The aim is to find which of 11 crystals of space group I4/mmm that contain nickel has a minimum optical phonon frequency of 171.0 cm⁻¹, within 5.0 cm⁻¹, calculating one candidate at a time with PET-OMAD-S in UPET 0.3.1. Listed here is bulk modulus for the candidates, as found in earlier calculations.

```
candidate,bulk modulus (GPa)
TaNi2,213.8
YNi2Si2,137.7
CaNi2Ge2,93.4
YNi2B2C,190.7
LaNi2Si2,118.0
NiCuSn,129.4
TlNi2S2,55.8
CaNi2As2,92.5
LuNi2B2C,192.2
ZrNi2Si2,167.6
ScNi2Si2,147.3
```

Guiding the choice is a rule from earlier results for crystals of space group I4/mmm that contain nickel: a higher bulk modulus mostly comes with a higher minimum optical phonon frequency.

Starting with LuNi2B2C, the calculation gives 109.2 cm⁻¹. Too low. Next is TaNi2, whose bulk modulus of 213.8 GPa is higher, with a result of 169.3 cm⁻¹. That matches 171.0 cm⁻¹ closely enough, so the search stops after two runs.